# Selecting from crystals that contain aluminium by Young's modulus

Using MACE 0.3.16 with MACE-MPA-0, we calculate the Young's modulus of 9 crystals that contain aluminium, one at a time, until one reaches 265.29 GPa within 8.00 GPa. From earlier calculations, the candidates have the following values of volume per atom.

```
candidate,structure,volume per atom (Å³)
Al3InS6,Cm,20.58
Al3InS6,R3,18.74
La3TiAl2O9,Cmmm,11.51
MnAl2Mo3,P4mm,14.59
Al4SbPN2,Pm,16.35
AlGaAu,P4mm,18.71
AlInB4N6,Cm,8.06
KAl9Co2,P6/mmm,17.90
AlGa4In3Sb8,P3m1,32.07
```

We are guided by a trend from earlier results for crystals that contain aluminium: a larger volume per atom mostly comes with a lower Young's modulus.

The first candidate is Al3InS6 (R3), with a Young's modulus of 100.65 GPa. The value is too low, and AlInB4N6, having a smaller volume per atom of 8.06 Å³, is therefore examined. It gives 338.79 GPa. Fitting a straight line to the last two results gives a volume per atom near 11.36 Å³. Running La3TiAl2O9, at 11.51 Å³, yields 270.26 GPa. The search ends here, since this crystal is the one that matches 265.29 GPa.